Screening crystals that contain titanium by formation energy

There are 9 crystals that contain titanium to choose from. We want one with a formation energy of -0.5966 eV/atom, give or take 0.0700 eV/atom. We calculate one candidate at a time with PET-OMAD-S in UPET 0.3.1. We already have the mean nearest-neighbour distance for each candidate from earlier calculations. Here they are.

```
candidate	mean nearest-neighbour distance (Å)
HfTiN2 (C2/m)	2.154
Ti2TaC3 (P-3m1)	2.164
TiTaGe2 (Pmmm)	2.761
TiMo2N (P4/nmm)	2.194
Hf3TiC4 (Pm-3m)	2.273
ZrTiSi2Ge2 (C2)	2.636
TiAl (CsCl type)	2.729
ZrHfTiN3 (P3m1)	2.187
TiBeB (P-6m2)	2.061
```

The choice was guided by earlier results for crystals that contain titanium. In that group, those with a larger mean nearest-neighbour distance mostly have a higher formation energy.

1. Our first candidate is HfTiN2, with a calculated formation energy of -1.9301 eV/atom.
2. This is too low. So we pick a crystal with a larger mean nearest-neighbour distance: TiTaGe2, with 2.761 Å. It gives -0.2869 eV/atom.
3. A linear estimate from the last two results gives a mean nearest-neighbour distance of about 2.647 Å. ZrTiSi2Ge2 is the closest of the remaining candidates, with 2.636 Å. It gives -0.5804 eV/atom.

That matches the target of -0.5966 eV/atom within the tolerance. The search ends with this crystal.